## Selecting among crystals of space group F-43m by mean nearest-neighbour distance

Which of 9 crystals of space group F-43m reaches a mean nearest-neighbour distance of 2.543 Å, to within 0.060 Å? Candidates are calculated in turn with PET-MAD-S 1.6 in UPET 0.3.1.

The mean atomic mass of each candidate is already known and listed below.

\begin{tabular}{lr}
\hline
candidate & mean atomic mass (u) \\
\hline
KBH4 & 9.0 \\
BaAlCuH6 & 26.0 \\
CsRbInAgBr6 & 92.0 \\
K2AlIn & 55.0 \\
BaLi4La & 50.7 \\
CsRbInAgI6 & 120.2 \\
CsRbInAgCl6 & 65.4 \\
KAl2Ga & 40.7 \\
TlAgGeF6 & 55.4 \\
\hline
\end{tabular}

For crystals of space group F-43m, earlier results link a higher mean atomic mass with a larger mean nearest-neighbour distance in most cases, which indicates where to look next.

Calculation starts with K2AlIn, whose mean nearest-neighbour distance comes out at 3.381 Å.

The value is too high, which points to a lower mean atomic mass. The next candidate, KBH4 at 9.0 u, gives 1.481 Å.

A linear estimate from the last two results places the target near a mean atomic mass of 34.7 u. The closest remaining candidate is KAl2Ga (40.7 u), which yields 3.048 Å.

Following a straight line through the two latest results, the target lies at a mean atomic mass near 30.5 u, so BaAlCuH6 (26.0 u), the nearest remaining candidate, is tried and gives 1.922 Å.

At this point the search is closed without a result. Its guiding rule and the values obtained so far require mean atomic mass between 26.0 u and 40.7 u. The untried candidates all lie outside this window. The nearest computed value was KAl2Ga's, at 3.048 Å.